The task is to find the biaxial strain in the (001) plane at which the band gap of SrTiO3 (I4/mcm) reaches 2.99 eV, within 0.02 eV. mBJ calculations in VASP provide the answer. A prior PBE relaxation fixes the structures used here. The available runs cover -3.6, -2.4, -1.2 and 0 % and no settings in between.

At 0 %, the first run yields 2.85 eV. The search opens at the extreme end of the range, and the result there is too low. That leaves settings on one side only. We run -1.2 % next and obtain 2.94 eV. The straight line through the two latest runs hits the target at about -1.9 %. We take -2.4 %, the nearest setting, and obtain 3.03 eV. This search ends without a qualifying setting. The neighbouring settings -2.4 % and -1.2 % bracket the target of 2.99 eV, and neither falls within the tolerance. The closest result belongs to -2.4 %, at 3.03 eV. Linear interpolation between the two results gives about -1.9 % for the target.